Looking through crystals of four elements for a given band gap

We look among 9 crystals of four elements for one with a band gap of 4.051 eV, within 0.200 eV. The band gap is calculated with PBEsol+D3(BJ) in GPAW, one candidate after another. These calculations start from structures relaxed with PBE, not with the method used for the properties themselves. Before the search begins, the mean atomic mass is known for all candidates. The values are listed below.

```
candidate      structure  mean atomic mass (u)
GaInAsP           Pmc2_1                    73
RbCdHg3As3          Pmm2                   128
NaAlSi2O6           C2/c                    20
Si4GeSnAs8            Pm                    65
AlGaSbAs      I2_12_12_1                    73
AlInAg2O4             P1                    53
Cd3Hg3Te4Se2        P3m1                   134
GaInSbAs            Pmm2                    95
NaGaSi2O6           C2/c                    24
```

To guide the choice, we rely on earlier results for crystals of four elements: in these, a higher mean atomic mass is mostly found together with a smaller band gap.

For Cd3Hg3Te4Se2, the first candidate, the calculation yields 0.000 eV.

We are below the target, so a crystal with a lower mean atomic mass comes next. For AlInAg2O4, with 53 u, the value is 0.701 eV.

Since the value is too low, we choose NaAlSi2O6, which has a lower mean atomic mass of 20 u. The calculation yields 5.163 eV.

A linear estimate based on the last two points places the target at a mean atomic mass of roughly 28 u. We therefore calculate NaGaSi2O6, whose mean atomic mass of 24 u is closest, and obtain 4.098 eV.

Since the result falls within the tolerance, the search ends with this crystal.